## Search among crystals of two elements for a crystal with a given minimum direct gap

Candidates from 11 crystals of two elements are calculated one by one with DD-RSH-CAM in VASP 6.6.1 until one has a minimum direct gap of 2.4 eV within 0.2 eV. Before the calculations, each structure was relaxed with r2SCAN.

Each candidate's mean atomic mass, already known, is listed in the table.

```
candidate    structure  mean atomic mass (u)
PbTe         rock salt                 167.4
AlSb          wurtzite                  74.4
AlAs          wurtzite                  51.0
ZrO2          P4_2/nmc                  41.1
MgSe               R3m                  51.6
TiO2              Pbcn                  26.6
HfS2            P2_1/c                  80.9
BeO        zinc blende                  12.5
ZnTe          wurtzite                  96.5
AlN           wurtzite                  20.5
AlAs       zinc blende                  51.0
```

For crystals of two elements, earlier results indicate that the minimum direct gap is mostly smaller where the mean atomic mass is higher. This guides the choice.

1. The search begins with ZrO2, with a minimum direct gap of 6.7 eV.
2. Too high. The next candidate has a higher mean atomic mass: ZnTe, at 96.5 u, gives 2.5 eV.

This crystal matches the target of 2.4 eV within tolerance and is the one sought, found after two runs.